### Screening crystals that contain lanthanum by their Drude plasma energy

Here we search 9 crystals that contain lanthanum for one whose Drude plasma energy comes to 5.353 eV within 0.070 eV. Calculations with PBE in VASP are run for one candidate at a time.

The following table gives, for each candidate, the Fermi velocity found in earlier calculations.

| candidate | mean Fermi velocity (×10⁵ m/s) |
|---|---|
| LaTe (rock salt) | 6.164 |
| LaGa2 (P6/mmm) | 4.766 |
| LaSe (rock salt) | 6.517 |
| LaMg (CsCl type) | 3.431 |
| LaS (rock salt) | 6.774 |
| LaTl3 (Cu3Au type) | 5.872 |
| LaSn3 (Cu3Au type) | 5.941 |
| LaC2 (I4/mmm) | 7.108 |
| LaIn3 (Cu3Au type) | 5.915 |

Earlier results for crystals that contain lanthanum show that those with a higher Fermi velocity mostly have a higher Drude plasma energy. We used this to guide our choice of candidates.

First we calculate LaTe, which gives 4.799 eV. We need to bring the value up, so the next crystal should have a higher Fermi velocity. We pick LaS (6.774 ×10⁵ m/s) and get 5.676 eV. Drawing a straight line through the last two results, we expect the target near a Fermi velocity of 6.549 ×10⁵ m/s. The closest remaining candidate is LaSe (6.517 ×10⁵ m/s), which yields 5.320 eV. So this is the crystal that was sought, and the search ends at this point.